# Search for a target maximum zone-centre phonon frequency without LO shift among crystals that contain lead

I go through 11 crystals that contain lead one by one, calculating the maximum zone-centre phonon frequency without LO shift with r2SCAN in VASP 6.6.1, until one is within 20.0 cm⁻¹ of 236.2 cm⁻¹. The bulk modulus of every candidate is known from earlier calculations. I list them here.

```
candidate,structure,bulk modulus (GPa)
Ba2TiPbO6,Fm-3m,149.58
SrPbO3,cubic perovskite,128.22
Ca3PbO,Pm-3m,57.90
NbPbAsO6,P312,115.48
MoPbO3,cubic perovskite,205.66
BaPbO3,Imma,117.13
BaPbO2,P4/mmm,87.61
Si3Pb,Fmm2,63.05
GePb,zinc blende,41.84
Ir3Pb2Se2,R-3m,93.65
PbTiO3,P4mm,70.39
```

For crystals that contain lead, earlier results suggest that the maximum zone-centre phonon frequency without LO shift is mostly higher where the bulk modulus is higher. I pick candidates on that basis.

First candidate: Ba2TiPbO6. Its maximum zone-centre phonon frequency without LO shift comes out as 734.6 cm⁻¹. Above target, so I go to GePb, with a lower bulk modulus of 41.84 GPa, and get 183.1 cm⁻¹. The linear estimate from the last two results is a bulk modulus of roughly 52.21 GPa. The closest remaining candidate is Ca3PbO, at 57.90 GPa. Result: 294.6 cm⁻¹. No match found. I made three runs in total. The data so far and the search rule suggest the crystal should have a bulk modulus from 41.84 GPa to 57.90 GPa, but every candidate left untried falls outside that range. The closest was GePb (183.1 cm⁻¹).